### A survey of films that contain phosphorus for a target electron affinity

Which of 10 films that contain phosphorus attains an electron affinity of 5.091 eV, within a tolerance of 0.060 eV? Candidates are calculated in turn, at the r2SCAN level in GPAW. Structural relaxation had been carried out in advance with PBE.

The table below lists the band gap of each candidate, taken from calculations carried out previously.

```
candidate,crystal structure,film,band gap (eV)
AlGa2P2N(100),Imm2,7.3 Å,0.774
GaAlP2(11-20),P3m1,5.8 Å,1.442
AlP(11-20),wurtzite,15.5 Å,2.237
Ga4SbAs2P(010),Cm,8.2 Å,1.282
B5P3N2(010),Imm2,14.8 Å,0.186
ScPO4(110),I4_1/amd,4.7 Å,4.529
Al3Ga2As3P2(100),Imm2,8.0 Å,1.543
In4SbAsP2(010),Cm,4.4 Å,1.825
BeGeAsP(11-20),R3m,9.5 Å,0.216
In2B2SbP3(11-20),–,"7 Å, Sb at the surface",0.556
```

The choice is guided by earlier results for films that contain phosphorus, in which the electron affinity is mostly smaller where the band gap is larger.

1. The first candidate is B5P3N2(010), whose electron affinity comes out at 5.190 eV.
2. Being too high, the result points towards a larger band gap. The choice falls on In2B2SbP3(11-20) (0.556 eV), which gives 4.258 eV.
3. A straight line through the last two results puts the target at a band gap of about 0.225 eV. Of the remaining candidates, BeGeAsP(11-20) comes nearest (0.216 eV), and it gives 5.011 eV.

Taken together, the results so far and the rule that guided the search require the sought crystal to have a band gap between 0.186 eV and 0.216 eV, yet none of the candidates still untried falls within that interval. The closest result, 5.011 eV, was that of BeGeAsP(11-20).